Looking through crystals of two elements for a given density

Which of these 11 crystals of two elements has a density of 8.2 g/cm³, within 0.3 g/cm³? I answered this with PBEsol+D3(BJ) calculations in VASP 6.6.1, one candidate after another. Below are the candidates with their known mean atomic mass.

| candidate | mean atomic mass (u) |
|---|---|
| MgS (rock salt) | 28 |
| Cu2O (Pn-3m) | 48 |
| CdS (wurtzite) | 72 |
| PbF2 (fluorite) | 82 |
| HfO2 (rutile) | 70 |
| GaAg3 (Cu3Au type) | 98 |
| Bi2Te3 (R-3m) | 160 |
| MoS2 (R-3m) | 53 |
| WGe (rock salt) | 128 |
| CS2 (Cmce) | 25 |
| NbTe (WC type) | 110 |

Among crystals of two elements, a higher mean atomic mass has mostly gone with a higher density in earlier results, so I let that guide which candidate to try.

My first calculation is for MoS2. The result is 5.6 g/cm³. Too low, so I move to a higher mean atomic mass and pick PbF2 (82 u). The result is 8.1 g/cm³. This crystal meets the target within the tolerance, and I stopped after two runs.